Using r2SCAN in VASP, runs at several settings of biaxial strain in its plane are made until the ionisation energy of GaTe (single layer) lies within 0.004 eV of 5.451 eV. The setting must be one of -2, -1, 0, +1 and +2 %, as no other runs are possible.

Starting at 0 %, the result is 5.503 eV.

Too high so far. A second run at -1 %, needed to see the direction, gives 5.539 eV.

Drawing a straight line through the last two results puts the target at about +1.4 %, so +1 % is run next and gives 5.474 eV.

Next comes +2 %, the available setting nearest to +1.7 %, where a straight line through the last two runs reaches the target. It gives 5.452 eV.

The search therefore ends here, after four runs, with a result close enough to 5.451 eV.